## Finding a wanted band gap among crystals that contain lead

The question is which of 15 crystals that contain lead has a band gap of 0.42 eV, within 0.07 eV. I calculated the band gap for one candidate at a time, with PBE in GPAW. The structures were not relaxed with the method used here. That step was done with PBEsol.

This table lists the known mean atomic mass of every candidate.

| candidate | mean atomic mass (u) |
|---|---|
| BaNi4Si2Pb (P-6m2) | 79.4 |
| Ti2GePbO6 (P4/mmm) | 47.2 |
| Pb2TeS (R-3m) | 143.5 |
| Sc2SnPbO6 (R3) | 51.2 |
| CaZr2PbS6 (Pmm2) | 62.2 |
| Si2PbN4 (P2_1/m) | 45.6 |
| CdSnPbSe3 (I4mm) | 112.5 |
| HgPbTeS (P4/mmm) | 141.9 |
| Pb6SeS5 (P-3m1) | 123.5 |
| NbInPb2O6 (P4/mmm) | 71.8 |
| BaTi3Pb2O9 (Cmmm) | 56.0 |
| Si2Ge3Pb (I-4m2) | 80.2 |
| TaPb2BiO6 (Pmna) | 90.0 |
| GePb4C3 (P-4m2) | 117.2 |
| GeSn2Pb5 (P3m1) | 168.3 |

Earlier results tell us something about crystals that contain lead. When the mean atomic mass is higher, the band gap is mostly smaller. I relied on that.

The first candidate is Sc2SnPbO6. Its band gap comes out as 2.32 eV. Too high, so I picked Pb2TeS, whose mean atomic mass is higher at 143.5 u. Its result is 0.44 eV. So this is the crystal that meets 0.42 eV.